Adjustment of strain along [0001] under uniaxial stress to set the maximum zone-centre phonon frequency without LO shift of ZnCdSeS (P3m1)

Calculations with PBEsol in GPAW were used to find the strain along [0001] under uniaxial stress giving ZnCdSeS (P3m1) a maximum zone-centre phonon frequency without LO shift of 282.2 cm⁻¹, within 0.4 cm⁻¹. Only the settings -2.4, -1.6, -0.8 and 0 % were available for the runs.

The search began at -2.4 %, which gave 287.3 cm⁻¹. After the first run at an extreme setting gave a value that was too high, the search was limited to settings on one side. The result for -1.6 % was 284.8 cm⁻¹.

The last two runs, joined by a straight line, met the target near -0.77 %. The next run used -0.8 %, as near as was available, and gave 282.1 cm⁻¹. The value lay within the tolerance, which ended the search.

Each run described above appears below, in the order in which it was made.

| strain (%) | max. phonon at Γ, no LO shift (cm⁻¹) |
|---|---|
| -2.4 | 287.3 |
| -1.6 | 284.8 |
| -0.8 | 282.1 |